Which of 9 crystals that contain titanium has a density of 4.48 g/cm³, within 0.07 g/cm³? To find out, we run PW91 calculations in Quantum ESPRESSO, one candidate per run.

What we have to start with is the mean atomic mass of each one:

| candidate | structure | mean atomic mass (u) |
|---|---|---|
| Ti3VSi4 | Pmmm | 38.4 |
| ZrTiC2 | P4/mmm | 40.8 |
| Ti3TaSi4 | Pmmm | 54.6 |
| TiO2 | P4_2/nmc | 26.6 |
| TiSi | Cmmm | 38.0 |
| TiTaW2 | P4/mmm | 149.1 |
| TiN | rock salt | 30.9 |
| Ti2GaC | P6_3/mmc | 44.4 |
| Ti2O3 | R-3c | 28.7 |

So for crystals that contain titanium, earlier results say the mean atomic mass and the density mostly rise together. A higher mean atomic mass tends to mean a higher density, and we pick on that basis. Our first calculation is for ZrTiC2, which comes to 5.77 g/cm³. That is too high, so a crystal with a lower mean atomic mass comes next: TiO2, with a mean atomic mass of 26.6 u. It gives 4.35 g/cm³. From a straight line through the last two results, we'd want a mean atomic mass around 27.9 u. That points to Ti2O3 (28.7 u), with a result of 4.54 g/cm³. This is the crystal that meets 4.48 g/cm³, and we stop.